This search aims to find the strain along [110] under uniaxial stress at which BN (zinc blende) attains a transverse strain of -0.216 %, to within 0.040 %, using GFN1-xTB calculations in tblite 0.8.0. Runs were possible at -3, -1.5, +1.5 and +3 % and at no other settings, which limits the question to these points.

Starting at -1.5 %, the calculation returns 0.202 %.

The value so far was too high. Because a crystal that is stretched in one direction usually shrinks across it, the next run used +3 %, which gave -0.397 %.

A straight line through the last two runs reaches the target at about +1.6 %. The nearest available setting is +1.5 %, which gives -0.201 %.

This meets the target of -0.216 % within the tolerance, and the search stops.